Calculations with SevenNet-l3i5 in SevenNet 0.13.0 are used to find the pressure at which MgMnSe2 (P-4m2) has a density of 3.79 g/cm³, to within 0.01 g/cm³. No settings other than 0, 0.5, 1 and 1.5 GPa were considered in the runs.

The search is started at 0 GPa, which gives 3.71 g/cm³. It is known that pressure raises the density. As the current value is too low, 0.5 GPa is run next and gives 3.75 g/cm³. From the last two runs, a straight line suggests about 1.00 GPa. The closest setting available is 1 GPa, which yields 3.79 g/cm³. This result lies within the tolerance, so no further runs are made.